This memo sets out a search among 15 vanadium-doped crystals for a maximum gap near the Fermi level of 1.106 eV within 0.100 eV, calculating one candidate at a time with PBE in VASP.

For each candidate, the distance to the site's neighbours from previous calculations is tabulated below.

```
candidate	crystal structure	defect	mean distance to neighbours (Å)
ZrO2	P4_2/nmc	V-doped, cell of 24 atoms	1.86
MgCdSn2O6	R3	V-doped, cell of 40 atoms	1.98
SnO2	P4_2/mnm	V-doped, cell of 24 atoms	1.98
ZrPtSi	half-Heusler	V-doped, cell of 24 atoms	2.55
BaTiO3	Cmm2	V-doped, +3% biaxial strain in the (110) plane, cell of 30 atoms	1.70
Ti2Pt2SiGe	R3m	V-doped, −0.8% biaxial strain in the (0001) plane, cell of 24 atoms	2.80
TaSbO5	Amm2	V-doped, cell of 28 atoms	1.94
SrCaW2O8	I-4	V-doped, cell of 24 atoms	1.73
SrMoO4	I4_1/a	V-doped, cell of 24 atoms	1.73
Li6Hf2O7	C2/c	V-doped, cell of 30 atoms	1.99
TiGeO4	Cmmm	V-doped, cell of 24 atoms	1.95
Zr3HfO8	Immm	V-doped, cell of 24 atoms	2.01
HfNCl	–	V-doped, sheet, cell of 24 atoms	1.96
NaCrSe2	R-3m	V-doped, cell of 28 atoms	2.59
Li2ZrTeO6	R3	V-doped, cell of 40 atoms	1.92
```

Earlier results for vanadium-doped crystals show that those with a larger distance to the site's neighbours mostly have a smaller maximum gap near the Fermi level. This guides the choice of candidates. V-doped SrCaW2O8 was calculated first and gives 3.371 eV. Being too high, this points towards a larger distance to the site's neighbours. The candidate V-doped ZrPtSi, with a distance to the site's neighbours of 2.55 Å, gives 0.733 eV. This is below the target, so a crystal with a smaller distance to the site's neighbours was chosen next: V-doped Zr3HfO8, whose distance to the site's neighbours is 2.01 Å. It gives 1.157 eV. The result lies within tolerance of the target of 1.106 eV, so the search closes with this crystal.